To determine which of 11 point defects in crystals that contain gold has a change in volume per atom of −2.001 % (tolerance 0.200 %), successive LDA calculations were performed in VASP, one candidate at a time. Prior calculations have established the distance to the site's neighbours of all the candidates, and we summarise them as follows.

```
candidate   crystal structure                      defect  mean distance to neighbours (Å)
CuAu2Sn3               Cmc2_1                    16.7% As                           2.7383
AuSn                NiAs type                    12.5% Pd                           2.7504
TiAu4                    I4/m                      25% Ta                           2.8358
BaLaAuSi3                Amm2  Bi-doped, cell of 24 atoms                           2.7390
Au                        fcc                    12.5% In                           2.8916
Ti3Au                   Pm-3n                      25% Ni                           2.7189
Ag2Au2PdSb              P-4m2                      25% Cd                           2.8087
AgAuF4                 I4/mcm                     12.5% O                           1.9215
Hf2Al3Au                 R-3m                    12.5% Zr                           3.0944
AuPd                     R-3m  Zn-doped, cell of 32 atoms                           2.7504
CsRb3Au4               P4/mmm                    6.25% Cd                           3.7307
```

Earlier data for point defects in crystals that contain gold suggest that the distance to the site's neighbours and the change in volume per atom vary together: where the distance to the site's neighbours is larger, the change in volume per atom is mostly larger as well. The choice of candidates followed this pattern.

The search started with Zn-doped AuPd, yielding −0.774 %. The result lies above the target. The next candidate, Ti3Au with 25% Ni, has a smaller distance to the site's neighbours (2.7189 Å) and gave −2.479 %. The result lies below the target. The next candidate, Bi-doped BaLaAuSi3, has a larger distance to the site's neighbours (2.7390 Å) and gave 3.206 %. With the result above the target, the search moved to CuAu2Sn3 with 16.7% As, whose distance to the site's neighbours is smaller at 2.7383 Å, and obtained −1.964 %. This crystal thus satisfies the target of −2.001 % and concludes the search.